### Screening boron-doped crystals that contain carbon for a target change in volume per atom

This memo reports a search among 9 boron-doped crystals that contain carbon for one with a change in volume per atom of 0.81 %, to within 0.20 %. Candidates are calculated one after another with PBEsol using GPAW 26.7.0. Earlier calculations give the distance to the site's neighbours for every candidate, as listed below.

| candidate | crystal structure | defect | mean distance to neighbours (Å) |
|---|---|---|---|
| Si8Ge3C5 | P-4 | B-doped, cell of 32 atoms | 2.0683 |
| TiSiC2 | P3m1 | B-doped, cell of 36 atoms | 1.7602 |
| ZrSiC2 | R3m | B-doped, +3.6% biaxial strain in the (0001) plane, cell of 28 atoms | 1.9744 |
| TiSi4C5 | Cm | B-doped, cell of 30 atoms | 1.7337 |
| Si5SnC6 | Cm | B-doped, cell of 24 atoms | 1.7470 |
| SiC | wurtzite | B-doped, −0.75% biaxial strain in the (0001) plane, cell of 36 atoms | 1.7404 |
| GeC | rock salt | B-doped, cell of 32 atoms | 2.2232 |
| C | diamond | B-doped, cell of 54 atoms | 1.5793 |
| Si7C | P-43m | B-doped, cell of 32 atoms | 1.7391 |

Within boron-doped crystals that contain carbon, the distance to the site's neighbours and the change in volume per atom have tended to rise together: those with a larger distance to the site's neighbours mostly have a larger change in volume per atom. This informs the choice. First up is B-doped Si5SnC6, at -2.91 %. Too low. Moving to a larger distance to the site's neighbours, the next candidate is B-doped GeC (2.2232 Å), which gives 1.23 %. Next, B-doped ZrSiC2, picked for its smaller distance to the site's neighbours of 1.9744 Å because the last value was too high. It returns 0.84 %. This is the crystal the search was looking for, so it ends here.